The aim is to find the share of Sb replaced by P at which the mean nearest-neighbour distance of YSb (rock salt) reaches 3.06 Å, to within 0.01 Å. Calculations with PBEsol in VASP are used for this. No settings other than 0, 25, 50, 75 and 100 % are available for calculation.

At 75 %, the first result is 2.87 Å. This lies below the target, and one point gives no direction. A second run at 50 % returns 2.94 Å. By a linear estimate the target lies at about 7 %. The nearest setting is 0 %, and it returns 3.06 Å. That is close enough to 3.06 Å, and the search finishes here.

All runs described above are listed below in the order in which they were carried out.

| share replaced (%) | mean nearest-neighbour distance (Å) |
|---|---|
| 75 | 2.87 |
| 50 | 2.94 |
| 0 | 3.06 |